The minimum direct gap of ZrTiO4 (I-4m2) is to be brought to 2.62 eV, within 0.01 eV, by adjusting the biaxial strain in the (001) plane. Each run is a PBE calculation in SIESTA. The settings open to calculation are restricted to -3, -2, -1 and 0 %.

The first calculation, at 0 %, yields 2.47 eV. The search began at the end of the range. That first value was too low. So the remaining settings all lie on one side. Next comes −1 %, which gives 2.54 eV. A linear estimate from the last two results places the target near −2.1 %. The closest setting that can be used is −2 %, which yields 2.62 eV. The result meets the target within the tolerance, and the search stops here, after three runs.

The following table gives every run, in the sequence in which it was performed.

| strain (%) | minimum direct gap (eV) |
|---|---|
| 0 | 2.47 |
| −1 | 2.54 |
| −2 | 2.62 |